Searching crystals of space group R3m that contain carbon for a target elastic constant C13

This section searches 13 crystals of space group R3m that contain carbon for an elastic constant C13 of 43 GPa, with a tolerance of 6 GPa. Each candidate is calculated in turn with PET-MAD-S 1.6 using UPET. The table below lists the formation energy of every candidate, taken from earlier calculations.

| candidate | formation energy (eV/atom) |
|---|---|
| ZrMoCN | −0.853 |
| VGaC2 | 0.262 |
| Si6SnC7 | −0.093 |
| ScTiCN | −1.502 |
| GePb5C4 | 1.258 |
| SiSnC3 | 0.731 |
| ZrTiCS | −1.457 |
| HfNb4C2N3 | −1.129 |
| HfWSiC | −0.385 |
| MgSnTeC | 0.458 |
| Si7Ge3C4 | 0.276 |
| TaSi7C8 | −0.259 |
| TiNbAlC | −0.708 |

For crystals of space group R3m that contain carbon, earlier results indicate that the formation energy and the elastic constant C13 mostly move in opposite directions: a higher formation energy tends to accompany a smaller value of elastic constant C13. The choice of candidates follows this.

1. The calculation for SiSnC3, taken first, yields 78 GPa.
2. This result is too high, so the next candidate has a higher formation energy: GePb5C4, with 1.258 eV/atom. It gives 42 GPa.

This is the crystal that was looked for, and the search ends.